**Selecting one of the crystals that contain sulfur by its minimum direct gap**

We want a crystal among 11 crystals that contain sulfur whose minimum direct gap is 0.481 eV to within 0.100 eV. Each candidate is calculated separately with HSE06@PBE in GPAW. Structure relaxation had been done beforehand with PBE+D3(BJ).

The table lists the known mean atomic mass of every candidate.

```
candidate   structure  mean atomic mass (u)
ZrSO            P-4m2                 46.43
HfSeS          P2_1/m                 96.51
Ga2In4Se5S         Cm                 85.47
W4Se3S5            Pm                 94.38
AlGa4In3S8       P3m1                 56.68
Bi3SbTe3S3         Pm                122.77
HfSnSeS3         P3m1                 78.73
ZnGa2S4         P-42m                 47.58
Bi4Se5S          C2/m                126.28
Mo4Te3S5           Cm                 77.24
ZrSeS          P2_1/m                 67.42
```

The choice follows a trend from earlier results for crystals that contain sulfur: where the mean atomic mass is higher, the minimum direct gap is mostly smaller.

The first calculation, for Ga2In4Se5S, gives a minimum direct gap of 1.132 eV. Since the value exceeds the target, we pick W4Se3S5, with a higher mean atomic mass of 94.38 u. Its result is 1.610 eV. The result for W4Se3S5 moved away from the target, against the rule of thumb, so the mean atomic mass is not all that counts. The search continues. Since the value exceeds the target, we pick Bi4Se5S, with a higher mean atomic mass of 126.28 u. Its result is 0.515 eV. With this result, the crystal fits the target of 0.481 eV, and no further candidates are needed. The search took three runs.